For Nb2C (CdI2 type), what pressure gives a density of 7.931 g/cm³ within 0.020 g/cm³? Calculations with PBEsol, done in CP2K, will tell us. Only a fixed set of settings is available for the runs, namely 0, 3, 6 and 12 GPa.

The first run, at 0 GPa, gives 7.826 g/cm³. The result so far is too low. Since pressure raises the density, the next setting should lie on the side that corrects this, so we ran 3 GPa, which gave 7.925 g/cm³. The value is within the tolerance, which completes the search after two runs.